For NiAs2 (C2/c), I searched for the strain along [001] under uniaxial stress that gives a minimum optical phonon frequency of 40.0 cm⁻¹ within 0.4 cm⁻¹, using PBEsol in VASP. The setting can only take the values 0, +1, +2 and +3 %.

Starting at +2 % gives 34.8 cm⁻¹.

The value is below target. To find the direction, a second run at 0 % gives 39.8 cm⁻¹.

The target was 40.0 cm⁻¹, and this result is within the tolerance, which ends the search.